The aim is to find the shear strain between [11-20] and [1-100] at which SiC (wurtzite) has a minimum direct gap of 3.684 eV within 0.010 eV, using PBEsol calculations in FLEUR MaX-R8.1. Crystal structures were taken from earlier r2SCAN relaxations. Runs are available only at 0, +2.25, +4.5 and +6.75 %.

The first run, at 0 %, gives 3.861 eV.

The first result, obtained at the outermost setting, exceeds the target. All remaining settings therefore lie in one direction, and the next run, with +2.25 %, gives 3.775 eV.

A straight line through the last two runs reaches the target at about +4.6 %. The nearest available setting, +4.5 %, gives 3.689 eV.

This meets the target of 3.684 eV within the allowed deviation. No further runs are needed.